The aim was a density of states near the Fermi level of 0.607 states/eV per atom for VWSi4 (Cmmm), within 0.020 states/eV per atom, by varying the thickness of a film with (010) faces. Calculations used PBEsol in GPAW. Only 3.9, 7.8, 11.7 and 15.6 Å are available as settings for the runs.

Starting at 3.9 Å, we obtain 1.162 states/eV per atom.
The result of the first run was too high. That run used a setting at the end of the range, so only one side was left to search. With 7.8 Å, the value was 0.657 states/eV per atom.
We went further in the same direction, to 15.6 Å. This gives 0.537 states/eV per atom.
The target lies between the results at 7.8 Å and 15.6 Å. The next run is at 11.7 Å, between the two. It gives 0.596 states/eV per atom.
This lies within the tolerance, which ends the search after four runs.